Among 14 crystals that contain aluminium, the aim was to find one whose mean nearest-neighbour distance is 2.6361 Å, give or take 0.0300 Å. Each candidate was calculated in turn with LDA, using CP2K 2026.2.

Here are the candidates with their mean atomic mass, which we already know:

```
candidate      structure  mean atomic mass (u)
Al2SbP             P-4m2                  51.7
Y2ScAlN4            P2/m                  38.2
AlGa3Sb4           P-4m2                  90.4
Al2InSb3           I-4m2                  89.0
AlInB2N4           P-4m2                  27.4
AlCu                P2/m                  45.3
AlGaB2As4          P-42m                  52.3
AlGa3InAsP4           Cm                  55.0
AlBAs2               R3m                  46.9
Al3GaIn2N6            Cm                  38.7
Al5GaAs3P3          Pmm2                  43.5
AlSb         zinc blende                  74.4
Al3Ni               C2/m                  34.9
Al3InN4             P3m1                  31.5
```

For crystals that contain aluminium, previous results suggest that where the mean atomic mass is higher, the mean nearest-neighbour distance is mostly larger too. I let that guide the search.

Y2ScAlN4 was calculated first and gave a mean nearest-neighbour distance of 2.2286 Å.

Since the result is below the target, I picked AlSb, whose mean atomic mass is higher, at 74.4 u. It came out at 2.6415 Å.

So this is the crystal in question, and the search ended after two runs.